**Biaxial strain in the (001) plane required for a target minimum direct gap in GaAlSb2 (P-4m2)**

For GaAlSb2 (P-4m2), the biaxial strain in the (001) plane that gives a minimum direct gap of 0.20 eV within 0.01 eV is determined with PBEsol, using VASP 6.6.1. Runs are restricted to 0, +0.75, +1.5 and +2.25 %.

At 0 %, a value of 0.49 eV is obtained in the first run. The first run was made at one end of the available settings, and its value was too high. Only settings on one side remain, so +1.5 % was run next. It gave 0.30 eV.

From a straight line through the two most recent results, the target is expected near +2.29 %. At +2.25 %, the closest available setting, 0.20 eV is obtained. This is within the tolerance, and the search ends after three runs.